## A maximum zone-centre phonon frequency without LO shift to order: choosing from crystals of space group R32

Among 10 crystals of space group R32, I looked for a maximum zone-centre phonon frequency without LO shift of 602.49 cm⁻¹ to within 20.00 cm⁻¹, calculating one candidate at a time with MACE-MPA-0 in MACE.

The table gives the mean atomic mass of each candidate, which I knew beforehand:

| candidate | mean atomic mass (u) |
|---|---|
| YAl2BO6 | 25.0 |
| KLiNb2O6 | 32.8 |
| KP2HO6 | 19.8 |
| PbGeO3 | 65.6 |
| LaY3B4O12 | 32.0 |
| Au5Sn | 183.9 |
| SrHf3O6 | 71.9 |
| MgAl2SnO6 | 29.3 |
| Ta2CuHgO6 | 72.2 |
| LaTiAl2O6 | 33.7 |

Earlier results for crystals of space group R32 show that those with a higher mean atomic mass mostly have a lower maximum zone-centre phonon frequency without LO shift, and I used this to guide my choice.

The search opens with KLiNb2O6, whose maximum zone-centre phonon frequency without LO shift turns out to be 864.64 cm⁻¹. The result is above the target, so I picked Ta2CuHgO6, whose mean atomic mass is higher at 72.2 u. It gives 810.82 cm⁻¹. That is too high, so next comes a crystal with a higher mean atomic mass: Au5Sn, with 183.9 u. It gives 120.20 cm⁻¹. The window I ended up with runs from 72.2 u to 183.9 u. That is where the mean atomic mass of the crystal I wanted ought to fall, given the rule I followed and the numbers from three runs. But none of the candidates I had yet to try has a mean atomic mass inside it. The closest was Ta2CuHgO6, at 810.82 cm⁻¹.